# Step by step: choosing the pressure for a wanted minimum direct gap in NaScHf2O6 (I-42m)

Using optB88-vdW in CP2K 2026.2, we will search for the pressure at which the minimum direct gap of NaScHf2O6 (I-42m) comes to 3.346 eV, allowing a deviation of 0.009 eV. The structures used here were relaxed beforehand with a different method, PBE. Before you choose, check which settings are available. The calculations exist only for 0, 4, 8 and 16 GPa.

To begin, a run at 0 GPa yields 3.161 eV. Because we started at an extreme setting and the result was too low, there is only one direction left to go. Next comes 8 GPa, which gives 3.268 eV. Next, we draw a straight line through the last two points. It meets the target near 13.8 GPa, so we run at 16 GPa, the closest setting, and get 3.350 eV. Since this lies within the tolerance, no further runs are needed.